### Matching a set mean nearest-neighbour distance for Si5Ge4C (Imm2) by varying the biaxial strain in the (001) plane

The mean nearest-neighbour distance of Si5Ge4C (Imm2) is calculated at several values of biaxial strain in the (001) plane with PBEsol in GPAW 26.7.0, until it reaches 2.2138 Å to within 0.0005 Å. The settings open to calculation are limited to 0, +0.5, +1 and +1.5 %.

The search begins at 0 %, which gives 2.2071 Å. At this stage the result is too low. It is known that stretching a crystal usually moves its atoms apart, so the search moved to +1 %, which gave 2.2140 Å. The result is within the tolerance, and no further runs are needed. An interpolation between the runs puts the point of exactly 2.2138 Å at roughly +0.971 %.